Using r2SCAN+rVV10 in VASP, I looked for the biaxial strain in the (0001) plane that brings the minimum direct gap of Se (P3_221) to 1.266 eV, to within 0.010 eV. I should say that runs are possible at -1, -0.5, 0, +0.5 and +1 % and at nothing in between.

At 0 %, the first calculation gave 1.218 eV. This is below the target, but a single run doesn't show which way to move. A second run at -0.5 % gave 1.155 eV. Drawing a straight line through the last two results puts the target at roughly +0.38 %. The closest setting I could use was +0.5 %, and it gave 1.266 eV. This result is close enough to 1.266 eV, so no further runs are needed. The search took three runs in total.